The effective hole mass of 15 crystals of four elements is calculated one candidate after another with AM05 in VASP, until one is within 0.070 mₑ of 1.807 mₑ. The calculations used crystal structures relaxed with r2SCAN.

For each candidate, the minimum direct gap is already known from earlier calculations and is shown in the table.

```json
[
  {"candidate": "AlGa2In2P5", "structure": "R3m", "minimum direct gap (eV)": 0.9},
  {"candidate": "Ga5AsP3N", "structure": "Imm2", "minimum direct gap (eV)": 0.5},
  {"candidate": "CaAlNO", "structure": "Pmc2_1", "minimum direct gap (eV)": 2.4},
  {"candidate": "SrTiAl2O6", "structure": "I-42m", "minimum direct gap (eV)": 1.6},
  {"candidate": "YScIn2N4", "structure": "R-3m", "minimum direct gap (eV)": 1.9},
  {"candidate": "CsLuBr2Cl2", "structure": "R3m", "minimum direct gap (eV)": 4.4},
  {"candidate": "ZrSnPb2O6", "structure": "P4mm", "minimum direct gap (eV)": 2.6},
  {"candidate": "SrZrAl2O6", "structure": "I-42m", "minimum direct gap (eV)": 2.8},
  {"candidate": "Ba2ZrSnO6", "structure": "P4/mmm", "minimum direct gap (eV)": 2.6},
  {"candidate": "La2YAl3O9", "structure": "P-3m1", "minimum direct gap (eV)": 3.4},
  {"candidate": "MgCd5Te4Se2", "structure": "P3m1", "minimum direct gap (eV)": 0.5},
  {"candidate": "Rb2KAsF6", "structure": "Fm-3m", "minimum direct gap (eV)": 4.6},
  {"candidate": "TaNbV2O10", "structure": "Pm", "minimum direct gap (eV)": 1.9},
  {"candidate": "YSc4InN6", "structure": "Cm", "minimum direct gap (eV)": 0.5},
  {"candidate": "SrHfAl2O6", "structure": "I-42m", "minimum direct gap (eV)": 3.2}
]
```

The choice was guided by earlier results for crystals of four elements, in which a larger minimum direct gap mostly comes with a larger effective hole mass.

The first calculation is for Ga5AsP3N and gives 0.159 mₑ.

The value is under the target. Next is La2YAl3O9, whose minimum direct gap is larger, at 3.4 eV. The result is 0.838 mₑ.

Since the value is too low, the next candidate should have a larger minimum direct gap. Rb2KAsF6 (4.6 eV) is chosen and gives 1.960 mₑ.

A straight line through the last two results puts the target at a minimum direct gap of about 4.4 eV. Of the crystals left, CsLuBr2Cl2 comes nearest, at 4.4 eV, and gives 1.787 mₑ.

This is the crystal being searched for, and the search ends after four runs.